We look for the thickness of a film with (110) faces at which the ionisation energy of AlSb (zinc blende) equals 5.16 eV, allowing a tolerance of 0.01 eV. The answer comes from calculations with HSE06@PBE in GPAW. The crystal structures were relaxed beforehand with r2SCAN, a different method from the one used for the values here. The runs were limited to 4.4, 6.6, 8.8 and 11 Å, and any answer has to be chosen from among these settings.

A first calculation at 8.8 Å yields 5.19 eV.

Too high so far. A second point is needed to see the direction, and the run at 6.6 Å gives 5.24 eV.

The value moved away from the target, so the next calculation goes the other way, to 11 Å. The result is 5.16 eV.

Since this lies within the tolerance, the search is finished.